## Screening crystals of space group P2_12_12_1 for a target formation energy

This search goes through 8 crystals of space group P2_12_12_1 to find one with a formation energy of −1.29 eV/atom within 0.08 eV/atom. The calculations use r2SCAN in VASP 6.6.1, one crystal at a time.

Each candidate's mean atomic mass, which is known beforehand, is given below.

| candidate | mean atomic mass (u) |
|---|---|
| LaAgSe2 | 101.2 |
| BaGeO3 | 51.6 |
| CsSb | 127.3 |
| LuAgSe2 | 110.2 |
| Ag2S | 82.6 |
| ScAgSe2 | 77.7 |
| TiVO4 | 27.1 |
| YAgSe2 | 88.7 |

Earlier results for crystals of space group P2_12_12_1 show that those with a higher mean atomic mass mostly have a higher formation energy. This guides the choice of the next candidate.

For LaAgSe2, the first crystal calculated, the result is −1.49 eV/atom. That is below the target, so we choose LuAgSe2, whose mean atomic mass of 110.2 u is higher. It gives −1.36 eV/atom. Since this is within the tolerance of the target, no further crystals need to be examined.